## Matching a prescribed band gap within crystals that contain indium

Among 13 crystals that contain indium, one with a band gap of 2.227 eV within 0.200 eV is sought. Candidates are calculated one after another using HSE06 in VASP. The crystal structures were relaxed beforehand with r2SCAN. The table below lists the candidates together with their known mean atomic mass.

```
candidate    structure  mean atomic mass (u)
In2AgAsTe2       I-4m2                111.27
Ga2In3Sb5           C2                109.27
NbInO4            P2/c                 45.29
AlGa2In2P5       I-4m2                 55.09
Sc2AlIn3N6        P2/m                 45.45
GaInBi2           P3m1                150.63
In4Cu4Se5S3       Imm2                 75.28
Al2InN3         Cmc2_1                 35.13
ScZnInO4           R3m                 41.31
In5Sb3P2          Imm2                100.13
AlIn2PN2            Cm                 52.60
ScInO3             R32                 41.55
In4As3P             Cm                 89.38
```

In earlier work on crystals that contain indium, crystals with a higher mean atomic mass were mostly found to have a smaller band gap. The search uses this tendency to select candidates.

The search begins with ScZnInO4, whose band gap comes out as 3.418 eV.

Since the result is too high, In4Cu4Se5S3 is chosen next for its higher mean atomic mass (75.28 u). Its calculation yields 0.891 eV.

By a linear estimate, the target corresponds to a mean atomic mass of about 57.32 u. AlGa2In2P5, whose mean atomic mass of 55.09 u is nearest among the remaining candidates, yields 2.233 eV.

This crystal thus meets the target of 2.227 eV within the tolerance and ends the search after three runs.